There are 10 crystals of space group R-3 to choose from, and the target is a band gap of 2.6 eV, within 0.2 eV. Each candidate gets its own vdW-DF-cx calculation in SIESTA 5.4.2.

For every candidate, the volume per atom is known from previous calculations:

```
candidate  volume per atom (Å³)
LaI3                      46.24
BaTiO3                    14.27
La2AlInO6                 12.54
LiW6Se8                   20.26
Sr2TaBiO6                 14.86
Na2ReMoO6                 11.54
TiTa6                     17.59
LiTaO3                    11.17
TlMo6Te8                  25.67
LiAsF6                    12.04
```

Guided by earlier results for crystals of space group R-3, the search relies on the finding that those with a larger volume per atom mostly show a smaller band gap. The first candidate is BaTiO3, and its band gap comes out as 3.5 eV. Too high, then. Next is LiW6Se8, whose volume per atom of 20.26 Å³ is larger, and it yields 0.0 eV. The last two points suggest, along a straight line, a volume per atom near 15.81 Å³. Among those left, Sr2TaBiO6 is closest at 14.86 Å³, and its result is 2.4 eV. This is the crystal the search was looking for, found after three runs.